For Mg3Zn2CdO6 (Cm), we search for the biaxial strain in the (001) plane that gives a strain normal to the plane of 2.26 % within 0.20 %, calculating each setting with SevenNet-0 in SevenNet. Keep in mind that calculations are available only at -2, -1, +1 and +2 %, so the answer has to be one of these settings.

The calculation at +1 % comes out at -1.10 %.

So far the result is too low. Recall that a crystal that is stretched in a plane usually gets thinner across it. Following that, we try -1 % next and obtain 1.10 %.

From the last two runs, a linear estimate gives roughly -2.1 %. The closest available choice is -2 %, where we find 2.16 %.

With 2.16 % at -2 %, we are within the tolerance, so the search ends here.